### Screening crystals that contain ruthenium by density

Among 12 crystals that contain ruthenium, we look for a crystal whose density equals 6.56 g/cm³ within 0.30 g/cm³. Each candidate is calculated in turn with PBE in CP2K 2026.2.

The following table gives the mean atomic mass of each candidate, available before the search.

```
candidate       structure  mean atomic mass (u)
Sr2RuPbO6            I4/m                    58
Ag3Ru          Cu3Au type                   106
KLaRuO4              I4mm                    49
Ni2Pd2PtRuSi3        Amm2                    79
Hf3Ru3BiAs2            P3                   133
LaRu4P12             Im-3                    54
TaCu2Ru            P4/mmm                   102
BaSrRu2O6            Amm2                    52
Ta3Ru3SiGe2           P-6                   113
Al4Ni2PtRu           R-3m                    65
RuWC2                P3m1                    77
Ru2Os2GeSn3            P1                   126
```

Earlier results for crystals that contain ruthenium show that those with a higher mean atomic mass mostly have a higher density, and this trend guides the choice among the candidates.

We start with Ag3Ru, whose density comes out at 10.37 g/cm³.

Since the result is too high, the next candidate has a lower mean atomic mass. For Al4Ni2PtRu (65 u), we obtain 8.19 g/cm³.

This is too high, so we turn to a crystal with a lower mean atomic mass: KLaRuO4, with 49 u, gives 5.85 g/cm³.

A linear estimate from the last two points suggests a mean atomic mass near 54 u. The closest remaining candidate is LaRu4P12, at 54 u, giving 5.67 g/cm³.

For LaRu4P12, the value departs from the target instead of approaching it, so mean atomic mass only partly guides the choice. We proceed with further candidates. Being below the target, this points to a crystal with a higher mean atomic mass, and Sr2RuPbO6, at 58 u, yields 6.52 g/cm³.

This crystal therefore matches the target of 6.56 g/cm³, and the search stops after five runs.